Among 15 crystals of three elements, we seek one whose maximum zone-centre phonon frequency without LO shift is 292 cm⁻¹ within 20 cm⁻¹, calculating candidates one by one with PBEsol in the unnamed plane-wave code.

The bulk modulus of every candidate is already known from previous calculations. The values are as follows.

```
candidate,bulk modulus (GPa)
NbWC (R3m),274
Cu2PbS2 (I4/mmm),84
CrMo3N4 (P-6m2),378
SrZn2O3 (Immm),131
Al2NiRh (Heusler),189
Ca3GeS (Pnma),44
WSiGe (F222),209
InCu4Au (F-43m),140
Cu3PS4 (I-42m),95
Ni3SO6 (R3),170
ScTaO4 (P2_1),203
MgSc3O (Pm-3m),91
ScInN2 (C2/m),195
GaIn4P5 (R3m),69
Al4AsP3 (Amm2),83
```

Earlier results for crystals of three elements show that those with a higher bulk modulus mostly have a higher maximum zone-centre phonon frequency without LO shift, and this guides the choice of candidate.

We begin with CrMo3N4, which gives 635 cm⁻¹. The next candidate, ScInN2, has a lower bulk modulus, namely 195 GPa, since the last result was too high. Its value is 583 cm⁻¹. The value lies above the target, and Ca3GeS, whose bulk modulus of 44 GPa is lower, is tried next. The result is 299 cm⁻¹. This crystal therefore meets the requirement, and the search is complete.